### Which biaxial strain in the (111) plane gives ZnO (zinc blende) the wanted volume per atom

This entry tracks a search over biaxial strain in the (111) plane for ZnO (zinc blende). The target is a volume per atom of 11.885 Å³ within 0.020 Å³, and each run uses PBEsol+D3(BJ) in SIESTA 5.4.2. Of all possible settings, only -2, -1, 0, +1 and +2 % can be used in a run.

Run 1, at 0 %, comes out at 11.728 Å³.

Because stretching a crystal usually gives it more volume, a value that is too low means stepping toward +1 %. Result: 11.818 Å³.

From the last two runs, a linear estimate gives roughly +1.7 %. The closest setting that can be run is +2 %, and it yields 11.932 Å³.

Outcome: nothing within tolerance. Results for the neighbouring settings +1 % and +2 % lie on either side of 11.885 Å³. +2 % comes closest with 11.932 Å³, and a straight line between the two reaches the target at about +1.6 %.

For reference, here are the runs above in the sequence they were carried out.

```
strain (%)  volume per atom (Å³)
0                         11.728
1                         11.818
2                         11.932
```